# The substitution energy of titanium-doped crystals compared with a target value

The task is to find, among 13 titanium-doped crystals, one with a substitution energy of -1.89 eV, to within 0.10 eV. Each candidate is calculated separately with r2SCAN+D3(BJ) in the unnamed code. The following table collects the distance to the site's neighbours of the candidates from earlier calculations.

<table>
<tr><th>candidate</th><th>crystal structure</th><th>defect</th><th>mean distance to neighbours (Å)</th></tr>
<tr><td>Ta2Si</td><td>I4/mcm</td><td>Ti-doped, cell of 24 atoms</td><td>2.99</td></tr>
<tr><td>Mg3Nb6O11</td><td>P-3m1</td><td>Ti-doped, cell of 40 atoms</td><td>2.07</td></tr>
<tr><td>Nb6AsP5</td><td>C2</td><td>Ti-doped, cell of 60 atoms</td><td>2.52</td></tr>
<tr><td>HfNbSnS6</td><td>P3m1</td><td>Ti-doped, cell of 36 atoms</td><td>2.45</td></tr>
<tr><td>Y3Al2GaIn2N8</td><td>Cm</td><td>Ti-doped, cell of 32 atoms</td><td>2.17</td></tr>
<tr><td>NbS3</td><td>P-1</td><td>Ti-doped, cell of 32 atoms</td><td>2.54</td></tr>
<tr><td>ZrSnS4</td><td>P-3m1</td><td>Ti-doped, cell of 24 atoms</td><td>2.46</td></tr>
<tr><td>Ba2LaTaO6</td><td>R-3</td><td>Ti-doped, cell of 40 atoms</td><td>1.97</td></tr>
<tr><td>Zr2HfTe2Se2S2</td><td>C2</td><td>Ti-doped, cell of 27 atoms</td><td>2.62</td></tr>
<tr><td>LaYNb2O8</td><td>C2</td><td>Ti-doped, cell of 24 atoms</td><td>1.86</td></tr>
<tr><td>Bi3SbTe3Se3</td><td>Cm</td><td>Ti-doped, cell of 30 atoms</td><td>2.78</td></tr>
<tr><td>YSc2In2N5</td><td>R3m</td><td>Ti-doped, cell of 40 atoms</td><td>2.22</td></tr>
<tr><td>Sb2TeSe2</td><td>R3m</td><td>Ti-doped, cell of 35 atoms</td><td>2.76</td></tr>
</table>

Earlier data on titanium-doped crystals show a tendency that helps here. Those with a larger distance to the site's neighbours mostly have a lower substitution energy, and the next candidate is chosen accordingly. For Ti-doped Y3Al2GaIn2N8, the first candidate, the calculated substitution energy is 0.15 eV. The value is too high. A larger distance to the site's neighbours should help, so Ti-doped Sb2TeSe2 (2.76 Å) is next. Its result is -1.90 eV. The search ends with this crystal, after two runs.